**Selecting among films that contain indium by ionisation energy**

There are 8 films that contain indium to choose from. We look for one with an ionisation energy of 5.44 eV, within 0.04 eV, calculating one candidate at a time with TPSS in VASP. The calculations start from structures relaxed with another method, r2SCAN. The following table gives the band gap of the candidates. The values come from earlier calculations.

| candidate | crystal structure | film | band gap (eV) |
|---|---|---|---|
| Al2InSb3(010) | Imm2 | 13.3 Å | 0.658 |
| In3SbAsP(010) | Imm2 | 4.4 Å | 1.095 |
| InSb(110) | zinc blende | 11.7 Å | 0.657 |
| LiInO2(110) | I4_1/amd | 6.1 Å | 1.841 |
| In2O3(0001) | R-3c | 4.9 Å | 1.320 |
| Sc5InN6(100) | C2/m | 14.3 Å | 0.277 |
| InN(110) | zinc blende | 8.9 Å | 0.467 |
| In2AsP(001) | P2_13 | 11.1 Å | 0.621 |

Earlier work on films that contain indium shows a common tendency. Those with the larger band gap mostly also have the higher ionisation energy. The next candidate is chosen with this in mind. For In2AsP(001), the first candidate, the calculation yields 4.91 eV. This is too low, so a crystal with a larger band gap comes next. It is In3SbAsP(010), with a band gap of 1.095 eV, and it gives 4.76 eV. With In3SbAsP(010), the search moves away from the target. The band gap clearly does not account for everything. We proceed nonetheless. The next candidate, LiInO2(110), has a larger band gap of 1.841 eV, since the last result was too low. It gives 5.44 eV. The tolerance is satisfied. The search ends with this crystal.